Calculations with MACE-MPA-0 in MACE 0.3.16, made for one candidate at a time, are to find which of 16 crystals of four elements has a maximum zone-centre phonon frequency without LO shift of 293.4 cm⁻¹, within 20.0 cm⁻¹.

Earlier calculations give the volume per atom of each candidate, as listed below.

| candidate | structure | volume per atom (Å³) |
|---|---|---|
| MnZnCd2S4 | Cm | 23.6 |
| ZnCuPb2O4 | P4/mmm | 16.3 |
| Al2GaP2N | P3m1 | 17.0 |
| Si4Ge2Pb3C5 | Cm | 16.9 |
| Ba2SrTi3O9 | Cmmm | 12.8 |
| Zr2TiNbO8 | C2/m | 12.4 |
| Ga5AsP3N | R3m | 19.5 |
| Sr3Sc2HfO9 | P-3m1 | 14.1 |
| NaNdBiI | P4/mmm | 34.8 |
| ZnBeCd2Se4 | Pm | 25.0 |
| Mg2In2HgSn | Pm | 24.6 |
| NbCrSiC | Pmm2 | 12.2 |
| LiGeNO | Pca2_1 | 11.4 |
| Zn3PbTe2Se2 | Pm | 30.0 |
| HfGaNi2As | I4mm | 14.7 |
| CsLuMn2O6 | P-6m2 | 12.8 |

Earlier results for crystals of four elements show that those with a larger volume per atom mostly have a lower maximum zone-centre phonon frequency without LO shift. This relation guides the choice among the candidates.

1. The calculation for the first candidate, Zr2TiNbO8, yields 659.6 cm⁻¹.
2. To bring the value down, a crystal with a larger volume per atom is needed. MnZnCd2S4, with 23.6 Å³, gives 300.4 cm⁻¹.

This crystal meets the target, and the search ends after two runs.